The task is to find the strain along [110] under uniaxial stress at which CdSe (zinc blende) has a density of 5.608 g/cm³, allowing a deviation of 0.005 g/cm³. To do so, we perform calculations with PBEsol in the unnamed code. The available settings are limited to -3, -1.5, 0, +1.5 and +3 %, and the answer must be sought among these.

We begin at -3 % and obtain 5.706 g/cm³. Our result is too high, and we use what is known to decide the next step. As stretching a crystal usually lowers its density, the appropriate setting is -1.5 %. With it we obtain 5.677 g/cm³. Assuming a straight line through the two most recent points, we expect the target at about +2.1 %. The run at +1.5 %, the nearest available setting, gives 5.629 g/cm³. A straight line through the last two results reaches the target at about +2.8 %. The nearest available setting is +3 %, which gives 5.610 g/cm³. The result meets the target of 5.608 g/cm³ within the tolerance, and no further runs are needed.